The aim here is to find the pressure that gives K2SiF6 (Fm-3m) a minimum direct gap of 8.36 eV, within 0.07 eV. All runs use PBEsol, in Quantum ESPRESSO 7.5. The available runs are limited to 0, 3, 6, 9 and 12 GPa.

Starting at 0 GPa, the value is 7.48 eV. The opening run used the extreme setting at one end. Its result was too low. So the search moves inward to 3 GPa. This gives 7.98 eV.

A straight line through the last two points crosses the target at about 5.3 GPa. The run at 6 GPa, the nearest setting, gives 8.33 eV. With this, the target is reached. Three runs were needed in total.

The table that follows summarises the runs. Their order is the order of calculation.

<table>
<tr><th>pressure (GPa)</th><th>minimum direct gap (eV)</th></tr>
<tr><td>0</td><td>7.48</td></tr>
<tr><td>3</td><td>7.98</td></tr>
<tr><td>6</td><td>8.33</td></tr>
</table>